### Selection of a crystal with a target volume per atom from crystals of space group C222

Among 10 crystals of space group C222, a crystal is sought whose volume per atom equals 17.0 Å³ to within 0.5 Å³. Candidates are calculated one after the other with r2SCAN+rVV10 in the unnamed plane-wave code. The table below lists the candidates together with their mean atomic masses, which are already known.

```
candidate      mean atomic mass (u)
Ge2CO6                        28.14
AuPdSn8                      125.31
Ge2SnO6                       40.00
Si2SnO6                       30.10
TiGe2O6                       32.12
Sr2TiTaNi2As4                 82.11
Mg2CdHg2Te5                  120.02
ZrSi2O6                       27.04
Si2GeO6                       24.98
ZrTi3O8                       30.23
```

Earlier results for crystals of space group C222 show that those with a higher mean atomic mass mostly have a larger volume per atom. This guides the choice of candidates.

For Sr2TiTaNi2As4, the first candidate, the calculated volume per atom is 20.2 Å³. This is too high, so a crystal with a lower mean atomic mass is taken next: Ge2SnO6, whose mean atomic mass is 40.00 u. It gives 18.1 Å³. Since the value is too high, a candidate with a lower mean atomic mass follows, namely TiGe2O6 with 32.12 u. The calculation gives 17.5 Å³. Having reached the target after three runs, the search ends with this crystal.